# WMoN2 (Pmm2): finding the biaxial strain in the (001) plane for a given density

The density of WMoN2 (Pmm2) is to be brought to 12.326 g/cm³, within 0.020 g/cm³, by choosing the biaxial strain in the (001) plane. Each run is a PET-OMAD-S calculation in UPET 0.3.1. Restrict the search to 0, +1, +2 and +3 %, since these are the only settings at which runs can be carried out.

We start at 0 % and obtain 12.783 g/cm³. The current result is too high. Given that stretching a crystal usually lowers its density, +1 % is the sensible next choice, and it yields 12.643 g/cm³. A linear estimate from the last two runs puts the target near +3.3 %. We take the closest setting, +3 %, and obtain 12.325 g/cm³. This falls within the tolerance, which ends the search.

The runs described above are collected in the following table, in the order they were performed.

| strain (%) | density (g/cm³) |
|---|---|
| 0 | 12.783 |
| 1 | 12.643 |
| 3 | 12.325 |